This section determines the biaxial strain in the (100) plane at which the mean nearest-neighbour distance of Pb4TeSeS2 (Pm) reaches 2.926 Å, within 0.001 Å. The question is answered by calculations with rev-vdW-DF2 in VASP. The set of permitted settings comprises 0, +0.75, +1.5 and +2.25 % and nothing beyond these.

The starting point is 0 %, which gives 2.946 Å. At the limit of the range the value obtained was higher than required. The search therefore moves inward to +0.75 %, for which the calculation gives 2.941 Å.

The direction of the last step was correct, but its size was insufficient, so a run at +2.25 %, beyond the previous setting, follows. It gives 2.926 Å. With this result the target of 2.926 Å is met within the tolerance, and the search is complete.